Which of the crystals of four elements has the wanted effective electron mass

Here is how I searched 12 crystals of four elements for an effective electron mass of 2.43 mₑ, within 0.03 mₑ. The runs used r2SCAN in VASP 6.6.1, one candidate at a time. These are the minimum direct gaps from earlier calculations, one per candidate.

```json
[
  {"candidate": "CaCdHg6S8", "structure": "P-42m", "minimum direct gap (eV)": 0.54},
  {"candidate": "Al2GaInO6", "structure": "Cm", "minimum direct gap (eV)": 3.17},
  {"candidate": "La2TaNbO8", "structure": "P2", "minimum direct gap (eV)": 4.16},
  {"candidate": "AlCuSeS", "structure": "Cc", "minimum direct gap (eV)": 1.90},
  {"candidate": "BaHfSn2O7", "structure": "Imma", "minimum direct gap (eV)": 2.85},
  {"candidate": "La2Sc2N3F3", "structure": "Pm", "minimum direct gap (eV)": 2.38},
  {"candidate": "LaNbSn2O6", "structure": "R-3", "minimum direct gap (eV)": 2.78},
  {"candidate": "Zr2HfSiO8", "structure": "Pmmm", "minimum direct gap (eV)": 2.18},
  {"candidate": "Ag4SiGeS6", "structure": "P1", "minimum direct gap (eV)": 1.27},
  {"candidate": "Ga3SbAsP", "structure": "Cm", "minimum direct gap (eV)": 0.76},
  {"candidate": "AlInB2N4", "structure": "Pm", "minimum direct gap (eV)": 1.29},
  {"candidate": "TiCdCu2Te4", "structure": "I-42m", "minimum direct gap (eV)": 0.66}
]
```

I chose by minimum direct gap. In earlier results for crystals of four elements, crystals with a larger minimum direct gap mostly have a larger effective electron mass.

I started with La2Sc2N3F3, which gave 0.95 mₑ.

The result was below the target. So I went to a larger minimum direct gap and chose La2TaNbO8 (4.16 eV). That gave 2.44 mₑ.

That matches 2.43 mₑ within the tolerance. This is the one. It took two runs.